Search among crystals of space group Cm that contain phosphorus for a target band gap

Among 12 crystals of space group Cm that contain phosphorus, a crystal with a band gap of 0.537 eV, within 0.040 eV, is sought. Each band gap comes from a PBE+D3 calculation in GPAW, done one candidate after another. Structures used here come from an earlier relaxation with PBEsol.

Each candidate's mean atomic mass is known beforehand and shown in the table below.

```
candidate     mean atomic mass (u)
In4AsP3                         78
Ga5AsP4                         55
Ga2In2As3P                      78
Al5In2Sb5P2                     74
Al2Ga2SbAsP2                    57
Ga5In2Sb5P2                     89
Al5GaP3N3                       28
Al5Sb2As2P                      56
Ga2Sb2As3P                      80
Al2Ga2As3P                      56
AlGaIn2As3P                     73
Al2In4Sb3P3                     81
```

Guiding the choice here is a trend from earlier results for crystals of space group Cm that contain phosphorus, in which a higher mean atomic mass mostly comes with a smaller band gap.

Ga2Sb2As3P is the first candidate. Its band gap is 0.000 eV. Al2Ga2SbAsP2 follows, as its mean atomic mass of 57 u is lower and the last result was too low. The result is 0.585 eV. AlGaIn2As3P follows, as its mean atomic mass of 73 u is higher and the last result was too high. The result is 0.552 eV. Here the result falls within the tolerance, identifying this crystal as the one looked for.